**Pressure needed for a given Debye temperature in LiH (rock salt)**

Calculations with LDA, run in Quantum ESPRESSO, were used to find the pressure that brings the Debye temperature of LiH (rock salt) to 1491.2 K, allowing a deviation of 20.0 K. Calculations for this entry are available only at 0, 5, 10 and 20 GPa.

At 0 GPa, the starting point, the calculation yields 1237.5 K.

The opening run sat at the end of the available range and fell short of the target. Only one direction is left to try, so 10 GPa follows, with a result of 1428.4 K.

Since the target has not yet been reached, the search continues in the same direction to 20 GPa, where the result is 1551.1 K.

The search ends without a setting inside the tolerance. The target of 1491.2 K lies between the results for 10 GPa and 20 GPa, which are neighbours among the available settings, but both miss it. The closest is 20 GPa, with 1551.1 K. Interpolating linearly between them places the target at roughly 15.1 GPa.